## Finding the share of Ni replaced by Pt at which CoNi3 (Cu3Au type) reached the density of states near the Fermi level we wanted

We wanted to find the share of Ni replaced by Pt at which CoNi3 (Cu3Au type) had a density of states near the Fermi level of 1.000 states/eV per atom, give or take 0.005 states/eV per atom. For that we ran OFR2 in VASP. Before any of this, the crystal structures had been relaxed with r2SCAN. Only the settings 0, 16.7, 66.7, 83.3 and 100 % are admissible for the calculations.

We opened with a run at 0 %. It returned 1.259 states/eV per atom.
That first run, at the outermost setting, gave a value that was too high. Nothing lay past it, so we went the other way to 66.7 %, and the result was 1.072 states/eV per atom.
We drew a straight line through the last two points, which hit the target near 92 %. We ran at 100 %, the closest setting we had, and got 0.991 states/eV per atom.
Between 66.7 % and 100 % the result crossed the target, so 83.3 % came next. That run gave 1.003 states/eV per atom.
This was close enough to 1.000 states/eV per atom, so no further runs were needed.
Between the runs, an interpolation put exactly 1.000 states/eV per atom at roughly 87.5 %.